The task is to find which of 8 films with (0001) faces has a net spin moment per atom of 0.56 μB, within 0.06 μB. The net spin moment per atom is calculated for one candidate at a time with WC in FLEUR. A prior relaxation with PBE provided the crystal structures for these calculations. Earlier calculations give the density of states near the Fermi level of each candidate, listed below.

\begin{tabular}{lrrr}
\hline
candidate & crystal structure & film & DOS within 0.2 eV of the Fermi level (states/eV per atom) \\
\hline
Fe3Ni2(0001) & – & 8 Å, Fe at the surface & 1.350 \\
CoCu2(0001) & P-3m1 & 12.7 Å & 0.895 \\
TiAg2(0001) & – & 14 Å, Ti at the surface & 0.886 \\
Co(0001) & hcp & 6.0 Å & 1.214 \\
Fe2Ni2Ru(0001) & – & 8 Å, Ru at the surface & 1.194 \\
Cr2CN(0001) & P-3m1 & 8.1 Å & 0.689 \\
Fe2Ni2W(0001) & – & 8 Å, W at the surface & 1.115 \\
Al3Fe2(0001) & – & 12 Å, Fe at the surface & 1.128 \\
\hline
\end{tabular}

Among films with (0001) faces, a higher density of states near the Fermi level mostly goes with a larger net spin moment per atom, according to earlier results. This guides the choice of candidates. For Co(0001), the first candidate, the result is 1.67 μB. Since the value is above the target, a crystal with a lower density of states near the Fermi level is chosen next. This is TiAg2(0001), at 0.886 states/eV per atom, and it gives 0.30 μB. Drawing a straight line through the last two results places the target near a density of states near the Fermi level of 0.948 states/eV per atom. Next is CoCu2(0001) (0.895 states/eV per atom), which gives 0.53 μB. The target is met by CoCu2(0001), at 0.53 μB, after three runs.